At which biaxial strain in the (001) plane does ZnCd2S3 (C2) reach a minimum direct gap of 1.12 eV, within 0.01 eV? We answer that by running PBEsol calculations in VASP. Keep in mind that the choices are -1, 0, +1 and +2 %. We can't do a run at any other setting.

Our first run is at 0 %, and it comes out at 1.26 eV. We're over the target. To see which way things go, we try +1 %, and that gives 1.19 eV. If you draw a straight line through the last two points, it reaches the target near +2.0 %. So we go to +2 %, the closest available, and get 1.12 eV. So we're within the tolerance, and that ends the search.